## Crystals that contain rhenium: finding a crystal by its maximum zone-centre phonon frequency without LO shift

Here the target is a maximum zone-centre phonon frequency without LO shift of 415 cm⁻¹, within 30 cm⁻¹. There are 11 crystals that contain rhenium to choose from. We work through them one at a time with r2SCAN in the unnamed plane-wave code.

We start from the mean atomic mass, which is known for all candidates:

```
candidate,structure,mean atomic mass (u)
ReW,CsCl type,185.03
Re3Ge,Pm-3n,157.81
HfRe2,P6_3/mmc,183.64
ReO3,P6_322,58.55
NbRe2,CdI2 type,155.11
ReW3,P4_2/mmc,184.43
ReO3,ReO3 type,58.55
ReTeS,F-43m,115.29
LiReO4,Fd-3m,42.86
ReMoO6,P4mm,47.27
Ta2Re3,R-3m,184.11
```

We use a rule from earlier results for crystals that contain rhenium. A higher mean atomic mass usually comes with a lower maximum zone-centre phonon frequency without LO shift. This guides the choice. The first candidate is Ta2Re3. Its maximum zone-centre phonon frequency without LO shift comes out at 201 cm⁻¹. That is too low. So we pick a crystal with a lower mean atomic mass: NbRe2, whose mean atomic mass is 155.11 u. It gives 240 cm⁻¹. A lower mean atomic mass should bring the value up. So we try ReTeS, at 115.29 u. The result is 449 cm⁻¹. No match, then. The mean atomic mass of the wanted crystal ought to lie between 115.29 u and 155.11 u. That follows from the results and from the rule that guided the search. Yet none of the remaining candidates has a mean atomic mass in that range. The best result was for ReTeS: 449 cm⁻¹.